**PbI2 (CdI2 type): adjusting share of Pb replaced by Sn to reach a chosen band gap**

Goal: find the share of Pb replaced by Sn at which the band gap of PbI2 (CdI2 type) reaches 2.18 eV, within 0.03 eV. We run PBE+D3(BJ) calculations in VASP. The only settings we can calculate are 0, 25, 50, 75 and 100 %.

We start at 50 % and get 1.88 eV. Too low so far, and the direction is unclear from a single run. We add a run at 75 %: 1.78 eV. We reverse direction and run at 25 %, since the last step goes the wrong way. Result: 2.00 eV. The value moves toward the target but does not reach it, so we go further to 0 %: 2.18 eV. That lies close enough to 2.18 eV, and the search ends after four runs.

All runs so far appear here in order:

```
share replaced (%)  band gap (eV)
50                           1.88
75                           1.78
25                           2.00
0                            2.18
```